**Screening crystals of two elements for a chosen transverse speed of sound**

Which of 10 crystals of two elements has a transverse speed of sound of 2.804 km/s, within 0.090 km/s? The transverse speed of sound is calculated with PBEsol in VASP, one candidate at a time. Each candidate comes with a known mean atomic mass, listed below.

| candidate | mean atomic mass (u) |
|---|---|
| CaGe2 (P6_3mc) | 61.78 |
| Ni2B (I4/mcm) | 42.73 |
| Pt2Si (I4/mmm) | 139.41 |
| ScN (P6_3/mmc) | 29.48 |
| TiO2 (Pbcn) | 26.62 |
| HfO2 (I4_1/amd) | 70.16 |
| VSi2 (P6_422) | 35.70 |
| YPt3 (Cu3Au type) | 168.54 |
| CuIr2 (I4/mcm) | 149.33 |
| MgO (wurtzite) | 20.15 |

The choice is guided by earlier results for crystals of two elements: where the mean atomic mass is higher, values of transverse speed of sound are mostly lower.

For MgO, the first candidate, the transverse speed of sound is 3.811 km/s. This is more than the target, which points toward a higher mean atomic mass. CaGe2, with 61.78 u, gives 2.775 km/s. This is the crystal that was looked for, and the search ends.